Task: find which of 9 films that contain indium has a surface energy of 0.71 J/m², within 0.04 J/m². Surface energy is calculated one candidate at a time with PET-OMAD-S+D3(BJ) in UPET 0.3.1. The mean nearest-neighbour distance of each candidate is known from earlier calculations and is listed below.

```
candidate,crystal structure,film,mean nearest-neighbour distance (Å)
Ga3InN4(010),Cm,6.5 Å,1.91
GaInN2(11-20),P3m1,5.1 Å,1.94
InN(11-20),wurtzite,9.0 Å,2.11
Ga3In2P5(11-20),R3m,5.9 Å,2.38
In2S3(11-20),R-3,12.9 Å,2.48
In2O3(10-11),R-3c,4.6 Å,2.07
Ga4InSb5(11-20),R3m,6.6 Å,2.64
AlIn2AsP2(11-20),P3m1,4.1 Å,2.42
Al2GaIn2As5(11-20),R3m,6.2 Å,2.49
```

Among films that contain indium, a larger mean nearest-neighbour distance has mostly gone with a lower surface energy in earlier results. The search uses this to choose candidates.

Candidate one, GaInN2(11-20), yields 1.83 J/m². To bring the value down, Al2GaIn2As5(11-20) (mean nearest-neighbour distance 2.49 Å, so larger) is tried: 0.89 J/m². The last two results, joined by a straight line, point to a mean nearest-neighbour distance of about 2.60 Å. Next is Ga4InSb5(11-20) (2.64 Å): 0.74 J/m². This is close enough to 0.71 J/m². The crystal sought has been found after three runs.